Search among crystals that contain scandium for a target transverse speed of sound

To identify which of 16 crystals that contain scandium reaches a transverse speed of sound of 5.662 km/s, within 0.100 km/s, the candidates are calculated in turn with PBEsol in GPAW 26.7.0.

Earlier calculations give the following values of the volume per atom for the candidates.

| candidate | volume per atom (Å³) |
|---|---|
| ScAlN2 (R-3m) | 9.750 |
| Y2ScAlO6 (R-3) | 11.254 |
| ScZrNi4Si4 (Cmmm) | 13.502 |
| ScZrTaV (Pmm2) | 18.481 |
| LuMg3Sc2 (P-3m1) | 23.305 |
| ScHfB4 (Immm) | 9.768 |
| ScInN2 (P-4m2) | 14.760 |
| ScAlAs2 (P4/mmm) | 19.286 |
| ScC (rock salt) | 12.433 |
| Lu2Mg3Sc (P-3m1) | 24.055 |
| Sc4AsP3 (Pm-3m) | 18.535 |
| Sc2AsPO8 (I-4m2) | 11.059 |
| Lu2YScO6 (R3) | 14.001 |
| ScNiP (half-Heusler) | 14.756 |
| MgScSe2I (I-4m2) | 28.911 |
| ScPt3 (Cu3Au type) | 15.449 |

The choice is guided by earlier results for crystals that contain scandium, in which those with a larger volume per atom mostly have a lower transverse speed of sound. For ScInN2, taken first, the transverse speed of sound is found to be 2.887 km/s. The result falls short of the target, and a candidate with a smaller volume per atom is therefore chosen, namely ScAlN2 (9.750 Å³). It yields 6.193 km/s. A volume per atom of about 10.555 Å³ is estimated for the target by a straight line through the last two points. Sc2AsPO8, with 11.059 Å³, comes nearest and yields 4.337 km/s. A straight line through the last two results places the target at a volume per atom of about 10.125 Å³. Of the remaining candidates, ScHfB4 comes nearest (9.768 Å³) and gives 5.598 km/s. This crystal is therefore the one sought, and the search is ended.